### Finding the biaxial strain in the (0001) plane at which ZnSnO3 (R3m) reaches a chosen density

Calculations with r2SCAN+rVV10 in VASP 6.6.1 are used to find out which biaxial strain in the (0001) plane brings the density of ZnSnO3 (R3m) to 6.61 g/cm³, to within 0.01 g/cm³. No settings other than -1.2, 0, +1.2 and +2.4 % can be used in the calculations.

The search starts at +2.4 %, where the result is 6.45 g/cm³. Because stretching a crystal usually lowers its density, and the value at this point is too low, it makes sense to move to 0 %. This run gave 6.58 g/cm³. The result is closer but still short of the target, so the next run is at -1.2 %, further in the same direction. It gives 6.61 g/cm³. This result is close enough to the target of 6.61 g/cm³, and the search stops after three runs.

To make the steps easier to follow, every run described above is listed in the table below in the order it was made.

```
strain (%),density (g/cm³)
2.4,6.45
0,6.58
-1.2,6.61
```